It is to be found which of 12 crystals of three elements reaches a maximum zone-centre phonon frequency without LO shift of 668.9 cm⁻¹ to within 20.0 cm⁻¹. For this, PBE calculations in VASP 6.6.1 are run on one candidate at a time.

The following table lists the volume per atom of the candidates, taken from earlier calculations.

| candidate | volume per atom (Å³) |
|---|---|
| ZnGeAs2 (I-42d) | 23.5 |
| GaAlN2 (Pmc2_1) | 11.2 |
| Sc3AlN4 (C2/m) | 10.8 |
| Sc3C2I (P-3m1) | 17.2 |
| GeSnO4 (Cmmm) | 11.2 |
| CaBi2O4 (Cmcm) | 16.0 |
| ZnSiSb2 (P3m1) | 28.6 |
| Zr3HfO8 (Pmm2) | 11.5 |
| CsSe2O6 (Fd-3m) | 13.7 |
| TiReSi (P-62m) | 14.5 |
| Li2LaCd (Heusler) | 23.4 |
| Al2NiMo (Heusler) | 13.7 |

In choosing candidates, use is made of earlier results for crystals of three elements, in which a lower maximum zone-centre phonon frequency without LO shift was mostly found where the volume per atom was larger.

1. A first calculation was made for GeSnO4, giving 744.3 cm⁻¹.
2. That is too high, so the next candidate should have a larger volume per atom: CsSe2O6, with a volume per atom of 13.7 Å³. It gives 507.5 cm⁻¹.
3. A linear estimate from the last two results places the target near a volume per atom of 12.0 Å³. The closest remaining candidate is Zr3HfO8, at 11.5 Å³, for which 678.4 cm⁻¹ was obtained.

With this result, the crystal sought is identified, and the search is stopped.